**A target mean nearest-neighbour distance among crystals of space group P3m1**

The search covers 10 crystals of space group P3m1 and seeks a mean nearest-neighbour distance of 2.4969 Å, within 0.0200 Å. Each step is one r2SCAN+rVV10 calculation in the unnamed code.

For all candidates, the mean atomic mass is already available:

| candidate | mean atomic mass (u) |
|---|---|
| Sn3I5Br | 118.9 |
| Y2Bi2NCl | 107.5 |
| Si4Ge5Pb2C | 75.2 |
| Hf2Te3Se | 136.5 |
| Sc2Bi2AsCl | 103.0 |
| GaIn3Se3S | 85.4 |
| NbSeS | 68.0 |
| In3As2P | 87.5 |
| Al2GaSbAs2 | 65.9 |
| GaInAs2 | 83.6 |

Guide: among crystals of space group P3m1, earlier results link a higher mean atomic mass with a larger mean nearest-neighbour distance in most cases. Starting with NbSeS, the calculation gives 2.5271 Å. The value exceeds the target, so the choice moves to a lower mean atomic mass. Al2GaSbAs2 (65.9 u) gives 2.4848 Å. This is the crystal sought, and the search stops here after two runs.